The question is which biaxial strain in the (0001) plane gives YAlInN3 (P3m1) a density of 6.74 g/cm³, within 0.02 g/cm³. It was answered by calculations with PBEsol in VASP 6.6.1. Bear in mind that we can only look at -3, -2, -1 and 0 %, since those are the settings for which runs can be done here.

Starting from -2 %, the first result is 6.63 g/cm³.

The value so far is too low. Since stretching a crystal usually lowers its density, the next setting to try is -3 %, which gives 6.73 g/cm³.

The search is finished: the result lies within the tolerance, reached in two runs.